This section looks for the biaxial strain in the (001) plane at which ZnSe (rock salt) has a Fermi velocity of 3.865 ×10⁵ m/s. A deviation of 0.010 ×10⁵ m/s is allowed. The calculations use HSE03 in the unnamed plane-wave code. The calculations can only be done at 0, +1, +2 and +3 %.

The search begins at 0 %. Here the result is 4.146 ×10⁵ m/s.

A value above the target at the end of the range leaves only one direction open. The run with +1 % comes next and gives 4.066 ×10⁵ m/s.

The last two runs define a straight line. This line reaches the target at roughly +3.5 %. The run at the nearest setting, +3 %, gives 3.868 ×10⁵ m/s.

The result matches 3.865 ×10⁵ m/s within the tolerance. So the search stops after three runs.